This workflow looks for the biaxial strain in the (0001) plane that brings the density of MgCdTeS (P3m1) to 4.284 g/cm³, allowing a deviation of 0.009 g/cm³, and answers the question with PW91 calculations in SIESTA. Runs are possible only at the following settings: -3.6, -2.4, -1.2 and 0 %.

The first run, at 0 %, gives 4.095 g/cm³. The value obtained so far is too low. Because stretching a crystal usually lowers its density, the search moves to −2.4 %, which gives 4.216 g/cm³. From the last two points, a linear estimate places the target at roughly −3.7 %. The run at −3.6 %, the closest setting on offer, returns 4.280 g/cm³. The value is close enough to the target, and the workflow ends the search at this point.